Which of 10 crystals of three elements has a band gap of 3.106 eV, within 0.100 eV? The band gap is calculated for one candidate at a time with BLYP in Quantum ESPRESSO. Structural relaxation preceded the calculations and was done with LDA. For each candidate the mean atomic mass is known beforehand:

```json
[
  {"candidate": "TaNO", "structure": "P2_1/c", "mean atomic mass (u)": 70},
  {"candidate": "Cd2TeSe", "structure": "P-4m2", "mean atomic mass (u)": 108},
  {"candidate": "NaNbO3", "structure": "R3c", "mean atomic mass (u)": 33},
  {"candidate": "ZrSiO4", "structure": "I4_1md", "mean atomic mass (u)": 31},
  {"candidate": "NaTaO3", "structure": "R3c", "mean atomic mass (u)": 50},
  {"candidate": "Cd4TeSe3", "structure": "P-43m", "mean atomic mass (u)": 102},
  {"candidate": "SnSiO4", "structure": "I4_1md", "mean atomic mass (u)": 35},
  {"candidate": "SiGeO4", "structure": "I4_1md", "mean atomic mass (u)": 27},
  {"candidate": "HfSiO4", "structure": "I4_1md", "mean atomic mass (u)": 45},
  {"candidate": "HfTiSi2", "structure": "P2_1/m", "mean atomic mass (u)": 71}
]
```

Earlier results for crystals of three elements show that those with a higher mean atomic mass mostly have a smaller band gap, which guides the choice of candidates.

The first calculation, of Cd2TeSe, yields 0.529 eV.

Since the value is too low, NaTaO3 follows, with its lower mean atomic mass of 50 u. The result is 3.051 eV.

The search ends here, as this crystal fulfils the requirement.